# Crystals that contain arsenic screened for a target Young's modulus

Out of 9 crystals that contain arsenic, one with a Young's modulus of 91.9 GPa is wanted, within 0.7 GPa. The Young's modulus of each candidate is calculated separately, with GFN1-xTB in tblite 0.8.0.

The table below lists the mean nearest-neighbour distance of every candidate, taken from earlier calculations.

```
candidate            mean nearest-neighbour distance (Å)
Al3BAs2P2 (P3m1)                                    2.26
Al5GaAs5P (Cm)                                      2.41
AlGa2As3 (C222_1)                                   2.45
Al8As5P3 (Amm2)                                     2.39
Al4Ga2SbAs4P (C222)                                 2.42
GaAlAs2 (I-42d)                                     2.44
Al5GaAs5P (Pmm2)                                    2.40
Ga4SbAsP2 (P-42m)                                   2.49
Al4AsP3 (Pmm2)                                      2.39
```

In earlier results for crystals that contain arsenic, the mean nearest-neighbour distance and the Young's modulus mostly move in opposite directions, so that a larger mean nearest-neighbour distance tends to mean a lower Young's modulus. The candidates are picked with this in mind.

1. The search begins with Al5GaAs5P (Cm). Its Young's modulus is 78.0 GPa.
2. Since the value is too low, the next choice is Al3BAs2P2, with a smaller mean nearest-neighbour distance of 2.26 Å. The result is 96.7 GPa.
3. This is too high, so the next candidate has a larger mean nearest-neighbour distance: Al4AsP3, whose mean nearest-neighbour distance is 2.39 Å. It gives 91.9 GPa.

With this result, the search for a crystal near 91.9 GPa is complete.